Calculations with PBEsol, run in VASP, are used to find the strain along [100] under uniaxial stress that brings the minimum optical phonon frequency of FeAs2 (Pnnm) to 131.69 cm⁻¹, allowing 0.60 cm⁻¹ either way. Only certain settings are open to the calculations here, namely -3, -1.5, 0, +1.5 and +3 %.

Starting at 0 %, we obtain 128.54 cm⁻¹. This is below the target, but one run alone cannot say in which direction to move. A second run at +1.5 % gives 125.17 cm⁻¹. A straight line through the last two runs reaches the target at about -1.4 %. The nearest available setting is -1.5 %, which gives 131.56 cm⁻¹. Close enough to the target of 131.69 cm⁻¹, that result ends the search.